One candidate at a time, PBE calculations in GPAW 26.7.0 give the maximum gap near the Fermi level of 8 point defects in crystals that contain oxygen, until one reaches 2.9 eV within 0.1 eV.

Values of the distance to the site's neighbours, known from earlier calculations, are available for every candidate:

| candidate | crystal structure | defect | mean distance to neighbours (Å) |
|---|---|---|---|
| Na5AuSO2 | P4/mmm | Pb-doped, cell of 36 atoms | 2.2344 |
| BaHfFe2O6 | R3 | Co-doped, cell of 30 atoms | 2.0963 |
| MgZnO2 | P3m1 | La-doped, −1% biaxial strain in the (0001) plane, cell of 36 atoms | 2.2677 |
| AlAgO2 | R-3m | Pb-doped, cell of 28 atoms | 2.3325 |
| HfO2 | P2_1/c | 25% Ta | 2.1248 |
| AlInO3 | R32 | 16.7% N | 2.0854 |
| BaZrO3 | P4/mmm | 16.7% Cl, +1.5% biaxial strain in the (001) plane | 2.4078 |
| ZrO2 | Ccce | 12.5% Y, +1.5% biaxial strain in the (110) plane | 2.2698 |

Earlier results for point defects in crystals that contain oxygen show that those with a larger distance to the site's neighbours mostly have a larger maximum gap near the Fermi level. The search uses this to choose the next candidate.

The first run, for Pb-doped Na5AuSO2, yields a maximum gap near the Fermi level of 1.1 eV. To raise the result, the search moves to a larger distance to the site's neighbours, choosing BaZrO3 with 16.7% Cl (2.4078 Å). Its result is 3.0 eV. That is within the tolerance, which ends the search with this crystal.